### Finding the right strain along [001] under uniaxial stress for a chosen band gap in TiO2 (Pnma)

The goal is a band gap of 3.004 eV for TiO2 (Pnma), give or take 0.003 eV. The question is what strain along [001] under uniaxial stress gets there. We use r2SCAN+D3(BJ) calculations in the unnamed plane-wave code to find out. Runs were possible at a fixed set of settings only. These were -2.4, -1.2, 0, +1.2 and +2.4 %.

We start at 0 %. The result is 2.991 eV. That is too low. One run does not show which way to go, so we try -2.4 %. It gives 2.920 eV. Wrong direction. We switch to +1.2 % and get 3.005 eV. The value is within the tolerance. No further runs are needed.